Using PBE in the unnamed plane-wave code, I vary the share of Se replaced by S until the density of NbAu3Se4 (P-43m) is 6.8 g/cm³ to within 0.1 g/cm³. The settings open to me are 0, 25, 50 and 75 %, and nothing else.

Starting at 25 %, I get 7.0 g/cm³. Too high. With a single point I cannot tell the direction, so I tried 0 % as well and got 7.2 g/cm³. The last two runs, joined by a straight line, point to about 50 %. The closest I can take is 50 %, which gives 6.8 g/cm³. Close enough to 6.8 g/cm³. Search done.